**Volume per atom of RbHgBr3 (cubic perovskite) as a function of pressure**

The aim is to find the pressure at which RbHgBr3 (cubic perovskite) has a volume per atom of 33.535 Å³, within 0.200 Å³. The volume per atom is calculated with r2SCAN+D3(BJ) in VASP. Calculations are available only at 0, 1, 2, 3 and 4 GPa.

The first run, at 0 GPa, gives 34.063 Å³. It is known that pressure lowers the volume per atom. With the value so far too high, the search moves to 2 GPa, which yields 32.139 Å³.

Drawing a straight line through the last two results gives about 0.5 GPa for the target. We use 1 GPa, the nearest available setting, and obtain 33.017 Å³. None of the available settings gives a result within the tolerance. The target 33.535 Å³ lies between the results of the neighbours 0 GPa and 1 GPa. The closer one is 1 GPa, at 33.017 Å³. A linear estimate places the target at about 0.5 GPa.